# LaPb3 (Cu3Au type): the share of Pb replaced by Sn required for a prescribed lattice parameter a

To determine at which share of Pb replaced by Sn the lattice parameter a of LaPb3 (Cu3Au type) comes to 4.80 Å (within 0.01 Å), we performed a series of LDA calculations with CP2K. Runs can be carried out only at 0, 33.3, 66.7 and 100 %, with no intermediate settings.

A first calculation at 100 % gives a value of 4.72 Å. With the first run placed at one end of the range of settings and its result too low, all remaining candidates lie on a single side. Among them, 33.3 % comes next, and it gives 4.79 Å. The target is met at 33.3 %, where we obtain 4.79 Å, after a total of two runs.